### Finding a crystal with a target Young's modulus among crystals of space group P4/nmm

Here the search is over 11 crystals of space group P4/nmm for a Young's modulus of 113.38 GPa, allowing 10.00 GPa. The calculations are done one at a time with MACE-MPA-0 in MACE. The volume per atom values below come from earlier calculations, one for each candidate.

```
candidate	volume per atom (Å³)
LaTiAlPbO6	11.90
TaCrN	11.16
CaScSi	24.23
EuAgPdAs2	21.10
NaZnP	19.27
YScSb	25.86
HfTaC2	11.77
Cu2Ag3	15.66
KLaGeO4	14.23
EuPdRuAs2	19.33
CoCu	11.53
```

To choose the next candidate, it helps that for crystals of space group P4/nmm a larger volume per atom has mostly gone with a lower Young's modulus in earlier results.

For the first calculation I took HfTaC2. The result is 559.37 GPa.

Since the result is too high, I moved to a crystal with a larger volume per atom, namely YScSb (25.86 Å³), which gives 106.06 GPa.

So this is the one, and the search ends after two runs.